The question is at which biaxial strain in the (11-20) plane the density of states near the Fermi level of PtRu (WC type) reaches 1.391 states/eV per atom, within 0.010 states/eV per atom. I approached it with r2SCAN calculations in VASP 6.6.1. Calculations can only be run at the following settings: -3, -1.5, 0, +1.5 and +3 %.

At 0 %, the calculation gives 1.327 states/eV per atom.

Too low, but with only one run the direction is unknown. A run at -3 % gave 1.209 states/eV per atom.

Linearly, the target would be reached at about +1.6 %. The nearest setting available is +1.5 %, and it yields 1.397 states/eV per atom.

This lies within the tolerance, so the search ends here.